**The thickness of a film with (110) faces at which InP (zinc blende) reaches a given minimum direct gap**

Using PBEsol in CP2K, we look for the thickness of a film with (110) faces that gives InP (zinc blende) a minimum direct gap of 1.9 eV, within 0.1 eV. Calculations are available only at the following settings: 4.2, 8.4, 12.6 and 16.9 Å.

A first calculation at 16.9 Å yields 0.9 eV. Because the opening run used a setting at the end of the range and fell short, every remaining candidate lies on a single side of it. We take 8.4 Å next and obtain 1.3 eV. We moved the right way, though not far enough, and so continue to 4.2 Å, which yields 1.9 eV. This lies within the tolerance of the target, so the search ends after three runs.